# Searching crystals of four elements for a target density

This section looks for a crystal among 9 crystals of four elements whose density is 9.96 g/cm³, within 0.30 g/cm³. Candidates are calculated one after another with vdW-DF-cx in SIESTA 5.4.2. Below, each candidate is shown with its mean atomic mass, which is available in advance.

```
candidate,mean atomic mass (u)
Sr2InCdHg4 (R-3m),150.6
BiSb3Te4Se2 (Cm),124.3
RbK3SeS4 (R3m),45.6
Ti4Te3Se3S2 (P3m1),72.9
AlAuBrN (R3m),79.5
ZrPd4Te5Se5 (P3m1),103.3
InBSbN (R3m),65.3
CoPt3Si3Ge (Pm),100.1
Al3CuP2Se2 (P-4m2),45.5
```

Within crystals of four elements, earlier results point to a higher density for those with a higher mean atomic mass, in most cases. This serves as a guide in the search. Starting with ZrPd4Te5Se5, the calculation gives 7.35 g/cm³. With the result too low, BiSb3Te4Se2 follows, having a higher mean atomic mass of 124.3 u. It gives 6.53 g/cm³. The result for BiSb3Te4Se2 moved away from the target, against the rule of thumb, so mean atomic mass is not all that counts. The search goes on. Since the value is below the target, a candidate with a higher mean atomic mass is chosen: Sr2InCdHg4, at 150.6 u. Its result is 10.09 g/cm³. This crystal is the one that was looked for, found after three runs.